Using PBEsol in GPAW, we looked for the strain along [100] under uniaxial stress at which the volume per atom of NaAlTe2 (I4/mcm) equals 28.133 Å³ to within 0.010 Å³. Because runs can only be done at 0, +1.5, +3 and +4.5 %, the question has to be settled at one of these settings.

The first run, at 0 %, gives 27.847 Å³. Our current value is too low. Physics points the way here: stretching a crystal usually gives it more volume. Following that, we moved to +1.5 % and obtained 27.924 Å³.

Fitting a straight line through the two most recent results gives about +5.6 %, and the nearest setting, +4.5 %, yields 28.130 Å³. This meets the tolerance, and the search is finished.